I sought, among 14 crystals that contain magnesium, a crystal with a mean nearest-neighbour distance of 2.16 Å within 0.05 Å. The mean nearest-neighbour distance was computed with PET-OMat-S in UPET, one candidate at a time. The table below gives the mean atomic mass of every candidate, which was known before the search began.

```
candidate           mean atomic mass (u)
Mg3CdS4 (P3m1)                        39
MgPb2S3 (P-3m1)                       89
Y2MgNiCu (Cmmm)                       65
Mg4Cu4Se3S5 (R3m)                     47
BaMgTe2O7 (Ama2)                      48
MgZn3Se4 (P3m1)                       67
Mg3Pd (Cu3Au type)                    45
MgZn3Se4 (Cm)                         67
MgPb2TeO6 (Fm-3m)                     66
MgZnHgTe3 (Imm2)                     112
Mg3SiGe2N6 (P31m)                     28
LuMgIn3Tl3 (P-4m2)                   145
Mg2CdCo3O6 (P3m1)                     36
Mg3Sn (P6_3/mmc)                      48
```

Earlier results for crystals that contain magnesium show that those with a higher mean atomic mass mostly have a larger mean nearest-neighbour distance. I use this to guide the choice of the next candidate. A first calculation, for Mg4Cu4Se3S5, gives 2.37 Å. This is too high, so I turned to a crystal with a lower mean atomic mass: Mg3SiGe2N6, whose mean atomic mass is 28 u. It gives 1.83 Å. From the last two results, a linear estimate gives a mean atomic mass of about 40 u for the target. The candidate left with the closest mean atomic mass is Mg3CdS4 (39 u), and it gives 2.48 Å. A linear estimate from the last two results places the target near a mean atomic mass of 34 u. The closest remaining candidate is Mg2CdCo3O6 (36 u), which gives 2.16 Å. I stop here, since this crystal meets the target of 2.16 Å.